A hunt through crystals of three elements for a target minimum direct gap

Which of 11 crystals of three elements has a minimum direct gap of 1.96 eV, within 0.08 eV? To find out, we calculate the minimum direct gap with PBE in GPAW, one candidate at a time.

The table below collects the mean nearest-neighbour distance of each candidate, taken from earlier calculations.

```
candidate  structure  mean nearest-neighbour distance (Å)
PbTiO3        I4/mcm                               2.1303
K2PdCl4       P4/mmm                               2.6032
Ta2Zn2O7       Fd-3m                               2.0406
LiAgCl2         R-3m                               2.6618
TaBrO2        P4/mmm                               2.1234
V2Zn2O7         C2/m                               1.7683
SrPSe3        P2_1/c                               2.4089
K6HgTe4       P6_3mc                               3.2509
Pb5Se4S         Immm                               3.0636
CsNaTe        P4/nmm                               3.2329
Rb2PtI6        Fm-3m                               3.0201
```

The choice is guided by a pattern seen earlier in crystals of three elements. Those whose mean nearest-neighbour distance is larger mostly have a smaller minimum direct gap. Our first calculation, for V2Zn2O7, gives 2.47 eV. That is too high, so the next pick has a larger mean nearest-neighbour distance: TaBrO2, at 2.1234 Å. It gives 2.01 eV. That matches the target of 1.96 eV, so this crystal is the one the search was after.